**Progress on finding the pressure that gives CdGeAs4P2 (P-6m2) the wanted lattice parameter c**

For CdGeAs4P2 (P-6m2) we set out to find the pressure at which its lattice parameter c reaches 12.85 Å, within 0.02 Å, by calculation with PBEsol in GPAW 26.7.0. The set of settings we were able to run comprises 0, 3, 6 and 12 GPa and nothing else.

Our starting point was 0 GPa, where the calculation gave 13.30 Å. The value obtained so far was too high, and since pressure usually shortens the lattice parameters, the search moved to 3 GPa, which gave 13.16 Å. A linear estimate from the latest two points places the target at roughly 9.6 GPa, and the run at the nearest setting, 12 GPa, returned 12.86 Å. That is close enough to the target of 12.85 Å, and no further runs were needed.